Screening films with (110) faces by ionisation energy

Which of 14 films with (110) faces has an ionisation energy of 6.708 eV, within 0.090 eV? We calculated the ionisation energy for one candidate at a time with MS2 in VASP 6.6.1. Before the calculations, the structures were relaxed using r2SCAN. For each candidate, the band gap from earlier calculations is as follows:

```
candidate     crystal structure    film  band gap (eV)
CaSe(110)             rock salt   8.3 Å           2.49
HgTe(110)           zinc blende  13.8 Å           0.42
Ta2O5(110)                 C2/c   9.1 Å           3.21
InSb(110)           zinc blende   6.9 Å           0.24
Pb2SeS(110)              P4/mmm   9.0 Å           0.86
NbBiO4(110)              Cmc2_1   7.6 Å           2.63
HfSnS4(110)                Imma  10.4 Å           1.43
MgO(110)            zinc blende  21.2 Å           3.21
InAgSe2(110)              I-42d  13.1 Å           1.05
CdSe(110)           zinc blende   6.6 Å           1.75
InN(110)            zinc blende  10.6 Å           0.45
YAsO4(110)             I4_1/amd   5.0 Å           4.03
Na2Se(110)         antifluorite   4.8 Å           2.53
SnS2(110)                 I-42d  11.7 Å           1.97
```

The choice is guided by earlier results for films with (110) faces: in these, a larger band gap usually comes with a higher ionisation energy.

For InN(110), the first candidate, the ionisation energy is 5.238 eV. That is too low, so next is a crystal with a larger band gap: SnS2(110), at 1.97 eV. It gives 6.740 eV. This is the crystal sought, so the search ends here.